Calculations with PBEsol, run in the unnamed code, were set up to find the biaxial strain in the (0001) plane at which the in-plane stress of Be (hcp) reached -3.082 GPa, give or take 0.600 GPa. Only a fixed set of settings was available for the simulations: -1.6, -0.8, +0.8 and +1.6 %.

A first calculation at +0.8 % yielded 2.675 GPa. The value so far was too high. Since more stretching needs more tensile stress, the next run used -1.6 %, which gave -5.916 GPa.

The last two runs, joined by a straight line, pointed to roughly -0.81 %. At -0.8 %, the closest setting on offer, the result was -2.871 GPa. With that, the target of -3.082 GPa was met, and the search stopped.